We want to find, among 11 crystals that contain aluminium, one with a shear modulus of 82.3 GPa, give or take 3.0 GPa. Candidates are calculated one after another with LDA in VASP.

The volume per atom of each candidate is already known from earlier calculations and is listed below.

| candidate | structure | volume per atom (Å³) |
|---|---|---|
| AlGa2Sb3 | P3m1 | 28.1 |
| AlInO3 | C2/m | 10.6 |
| Al5AsP4 | R3m | 20.6 |
| Al3BSb4 | P-4m2 | 25.8 |
| AlBAsN | R3m | 12.2 |
| Al2GaInP4 | P3m1 | 21.1 |
| Y2Al3GaN6 | P3m1 | 10.3 |
| AlCuAg | half-Heusler | 16.0 |
| InAlN2 | Pmn2_1 | 12.5 |
| AlCuO2 | R-3m | 9.7 |
| AlGaAu2O4 | R-3m | 11.2 |

Among crystals that contain aluminium, a larger volume per atom has mostly gone with a lower shear modulus in earlier results. We use this to choose the next candidate.

A first calculation, for AlBAsN, yields a shear modulus of 106.2 GPa.

The result is too high. Choosing a larger volume per atom, we take AlCuAg, whose volume per atom is 16.0 Å³, and get 10.3 GPa.

From a straight line through the last two results, the volume per atom we want is about 13.1 Å³. The nearest remaining candidate is InAlN2 (12.5 Å³), giving 83.5 GPa.

The result meets the target of 82.3 GPa, so this is the crystal we wanted.